Screening crystals that contain magnesium for a target value of formation energy

This section follows a search among 11 crystals that contain magnesium for a formation energy of -0.7633 eV/atom, within 0.0700 eV/atom, in which the candidates are calculated one at a time with PBEsol in Quantum ESPRESSO 7.5. Earlier calculations provide the mean nearest-neighbour distance for every candidate, as collected below.

<table>
<tr><th>candidate</th><th>structure</th><th>mean nearest-neighbour distance (Å)</th></tr>
<tr><td>Mg2Cd3O5</td><td>Imm2</td><td>2.04</td></tr>
<tr><td>Mg2SeS</td><td>R-3m</td><td>2.64</td></tr>
<tr><td>Mg4ZrTiO8</td><td>C2/m</td><td>1.99</td></tr>
<tr><td>Mg2Cd2Te3Se</td><td>Fmm2</td><td>2.68</td></tr>
<tr><td>Mg3AsP</td><td>Pmm2</td><td>2.61</td></tr>
<tr><td>Mg3Cu5</td><td>C222</td><td>2.60</td></tr>
<tr><td>Mg4CuAs3</td><td>P-6m2</td><td>2.64</td></tr>
<tr><td>MgFeO2</td><td>P4/mmm</td><td>1.98</td></tr>
<tr><td>MgCo2S4</td><td>spinel</td><td>2.27</td></tr>
<tr><td>Mg5Pb</td><td>R32</td><td>3.18</td></tr>
<tr><td>MgZn3S4</td><td>Pm-3m</td><td>2.53</td></tr>
</table>

The candidates are chosen with a rule drawn from earlier results for crystals that contain magnesium, in which those with a larger mean nearest-neighbour distance have mostly shown a higher formation energy.

The first candidate is Mg2Cd3O5, whose formation energy comes out as -1.6527 eV/atom. Since the result falls short of the target, we turn to a larger mean nearest-neighbour distance and take MgZn3S4, with 2.53 Å, which gives -0.7800 eV/atom. The search is complete with MgZn3S4, whose value of -0.7800 eV/atom is close enough to -0.7633 eV/atom.